# Which of the crystals that contain iridium has the mean nearest-neighbour distance we want

Among 15 crystals that contain iridium, is there one whose mean nearest-neighbour distance comes to 2.596 Å, within 0.020 Å? The mean nearest-neighbour distance of each candidate is worked out in turn, using rev-vdW-DF2 in CP2K.

For every candidate, the mean atomic mass is known in advance:

| candidate | structure | mean atomic mass (u) |
|---|---|---|
| AlIr3 | Cu3Au type | 151 |
| IrS2 | rutile | 85 |
| Ba2IrO4 | I4/mmm | 76 |
| AlIr | CsCl type | 110 |
| LaIr3 | R-3m | 179 |
| GaIr3 | Cu3Au type | 162 |
| LiIn2Ir | Heusler | 107 |
| Nb6IrSn | Pm-3 | 109 |
| InIr3 | Cu3Au type | 173 |
| Nb3Ir | Pm-3n | 118 |
| LaIrP | I4_1md | 121 |
| Li2CdIr | F-43m | 80 |
| Li2ZnIr | F-43m | 68 |
| Pt3Ir | P4/mmm | 194 |
| Li2InIr | F-43m | 80 |

The choice is guided by what earlier results show for crystals that contain iridium: those with a higher mean atomic mass mostly also have a larger mean nearest-neighbour distance.

The first candidate is AlIr3, with a mean nearest-neighbour distance of 2.719 Å. That is too high, so the next candidate should have a lower mean atomic mass: Nb3Ir, with 118 u. It gives 2.654 Å. From the last two results, the linear estimate is a mean atomic mass of about 89 u. IrS2 comes nearest among those not yet tried, with 85 u, and gives 2.328 Å. A straight line through the last two results puts the target at a mean atomic mass of about 112 u. The nearest of the remaining candidates is AlIr, at 110 u, and it gives 2.606 Å. With that result, the search has found its crystal, after four runs.